Calculations with optB88-vdW in CP2K were made one candidate at a time to find which of 10 crystals that contain iodine had a minimum direct gap of 1.2 eV, with a tolerance of 0.1 eV.

Earlier calculations had already given the mean nearest-neighbour distance for every candidate. These values are collected below.

| candidate | structure | mean nearest-neighbour distance (Å) |
|---|---|---|
| SrIBr | P3m1 | 3.150 |
| CsRbICl | P4mm | 3.475 |
| YAgI2F2 | R3m | 2.534 |
| SrPbSbI | R3m | 3.232 |
| BaIBr | P3m1 | 3.315 |
| CsRbIBr | P4/mmm | 3.638 |
| CsI | CsCl type | 3.972 |
| CdIBr | P3m1 | 2.914 |
| YPbAsI2 | P-6m2 | 3.097 |
| SnPbI4 | R-3m | 3.282 |

Earlier results for crystals that contain iodine had shown that those with a larger mean nearest-neighbour distance mostly had a larger minimum direct gap, and this guided the choice.

1. The first crystal calculated was SrIBr. Its minimum direct gap came out at 3.9 eV.
2. This was too high, so a crystal with a smaller mean nearest-neighbour distance was taken next: YAgI2F2, whose mean nearest-neighbour distance was 2.534 Å. It gave 0.7 eV.
3. The value lay below the target. The next candidate therefore had a larger mean nearest-neighbour distance: CdIBr, with 2.914 Å, which gave 2.0 eV.

The search ended without a match. Taken together with the rule that had guided it, the results indicated that the desired crystal would have its mean nearest-neighbour distance between 2.534 Å and 2.914 Å, yet none of the candidates still untried fell within that range. The nearest value obtained was that of YAgI2F2, at 0.7 eV.